The question is at which strain along [100] under uniaxial stress the volume per atom of Ge6TeSe5 (C2/m) reaches 23.609 Å³, within 0.020 Å³, and PET-MAD-S 1.6 calculations in UPET 0.3.1 are used to find it. The calculations can only be done at -3, -1.5, 0 and +1.5 %, not at values in between.

The search begins at 0 %, which gives 23.741 Å³.
At this point the result is too high. We know that stretching a crystal usually gives it more volume, so the search moves to −3 %, and that run gives 23.459 Å³.
Drawing a straight line through the two most recent points puts the target near −1.4 %, so the next run is at −1.5 %, the closest setting available, and it yields 23.603 Å³.
That is within the tolerance of the target, so the search stops here.